**Searching films that contain sulfur for a target ionisation energy**

There are 10 films that contain sulfur to choose from. We want an ionisation energy of 6.458 eV, with a tolerance of 0.060 eV. VASP computes one candidate at a time with HSEsol. All structures had been relaxed with PBE before this step. Earlier calculations give the band gap of each candidate. The table lists these values.

```
candidate       crystal structure    film  band gap (eV)
CaMgS2(10-10)                R-3m   6.7 Å          2.687
AgBiS(010)                   Pnma   6.6 Å          1.073
Zn3Se2S(10-10)             P6_3mc   3.4 Å          3.331
Mg2SeS(11-20)                P3m1  10.3 Å          3.820
Ge3TeSeS(010)                  Cm  10.0 Å          1.099
Al2S3(10-11)                 R-3c   7.5 Å          3.611
CdHgSeS(11-20)               P3m1   4.3 Å          2.657
Li4SiGeS6(010)                 Cm   5.9 Å          3.470
Cu2SnS3(010)                   Cc  17.4 Å          0.737
ZnCd2S3(100)                I-4m2   8.1 Å          2.720
```

For films that contain sulfur, band gaps and ionisation energies mostly rise together in earlier results. So a larger band gap points to a higher ionisation energy. The choice follows this rule.

1. Al2S3(10-11) is calculated first. Its ionisation energy is 7.543 eV.
2. The result lies above the target. So we move to a smaller band gap. CdHgSeS(11-20), with 2.657 eV, gives 6.439 eV.

The result meets 6.458 eV. So this crystal is the answer.